### Shear strain between [010] and [100] needed to reach a target minimum direct gap in AlGa2In3P6 (Pm)

At which shear strain between [010] and [100] does the minimum direct gap of AlGa2In3P6 (Pm) reach 1.004 eV, within 0.010 eV? This is answered here by calculations with WC+SOC in GPAW. The crystal structures were relaxed beforehand with r2SCAN, a different method from the one used for the values here. The runs were limited to 0, +2.25, +4.5 and +6.75 %, and any answer has to be chosen from among these settings.

The first run, at 0 %, gives 1.030 eV.
The search began at one boundary of the settings, where the value proved too high. Moving to the only side left, it tries +2.25 % and finds 1.001 eV.
The run at +2.25 % gives 1.001 eV, which meets the target. In total the search needed two runs.
For reference, interpolating between the runs gives about +2.02 % as the setting for exactly 1.004 eV.